The task is to find, among 9 crystals that contain phosphorus, one with a minimum optical phonon frequency of 67.10 cm⁻¹, to within 2.00 cm⁻¹. Each candidate is calculated separately with PBE+D3(BJ) in CP2K.

Values of the mean nearest-neighbour distance for all candidates, known from earlier calculations, are given here.

| candidate | structure | mean nearest-neighbour distance (Å) |
|---|---|---|
| In2AsP | R3m | 2.586 |
| B2PN | P-4m2 | 1.729 |
| Ga2AsP | R3m | 2.390 |
| Al2AsP | P3m1 | 2.390 |
| GaAlP2 | P3m1 | 2.361 |
| Al2AsP | P-4m2 | 2.395 |
| AlB2SbP2 | P3m1 | 2.117 |
| AlInAsP | R3m | 2.475 |
| Al2AsP | R3m | 2.387 |

For crystals that contain phosphorus, previous results suggest a simple guide: where the mean nearest-neighbour distance is larger, the minimum optical phonon frequency is mostly lower. The candidates are picked with this in mind. The first calculation, for GaAlP2, gives a minimum optical phonon frequency of 126.52 cm⁻¹. Since the result lies above the target, we turn to a crystal with a larger mean nearest-neighbour distance. This is In2AsP, at 2.586 Å, and it gives 42.90 cm⁻¹. The last two points, on a straight line, reach the target at a mean nearest-neighbour distance near 2.521 Å. The nearest candidate still untried is AlInAsP (2.475 Å), which gives 66.14 cm⁻¹. With this result the search is complete, and this is the crystal that was looked for.